This search concerns Li4ScNbN4 (P2/m): which share of Li replaced by Na gives a formation energy of -1.12 eV/atom, within 0.02 eV/atom? Each run is a PBEsol calculation in SIESTA 5.4.2. We can only run the calculations at 0, 25, 50, 75 and 100 %.

Run one is at 75 %. It gives -0.89 eV/atom. Since the value is too high and one run cannot tell the direction, we also run at 50 %. The result is -1.02 eV/atom. The linear estimate from the last two runs puts the target near 31 %. We run at 25 %, the closest setting available, and get -1.11 eV/atom. This meets the target of -1.12 eV/atom within the tolerance. The search is complete.

Here is every run from the steps above, listed in the order we made them.

```
share replaced (%)  formation energy (eV/atom)
75                                       -0.89
50                                       -1.02
25                                       -1.11
```